Among 10 crystals of space group Ibam that contain phosphorus, one with a volume per atom of 25.7 Å³ ± 0.4 Å³ is sought. Each candidate is calculated in turn, using PBE+U in VASP 6.6.1. Candidates and their known mean atomic mass:

| candidate | mean atomic mass (u) |
|---|---|
| Gd2Cu3P4 | 69.89 |
| KEu2GaP2 | 79.11 |
| Eu2SnP2 | 96.92 |
| Eu2GeP2 | 87.70 |
| Eu2Cu2RuP4 | 72.89 |
| Gd2V2Cr2P5 | 61.39 |
| Eu2Pd3P5 | 77.80 |
| Eu2Cu3P4 | 68.72 |
| NaEu2AlP2 | 69.31 |
| Eu2Cu3As2P2 | 78.48 |

Among crystals of space group Ibam that contain phosphorus, a higher mean atomic mass mostly goes with a larger volume per atom, according to earlier results. The search uses this. The first candidate is Gd2Cu3P4, with a volume per atom of 16.8 Å³. Below target. Eu2GeP2, whose mean atomic mass is higher at 87.70 u, gives 25.7 Å³. With a target of 25.7 Å³, this crystal meets the criterion, and no further crystals are needed.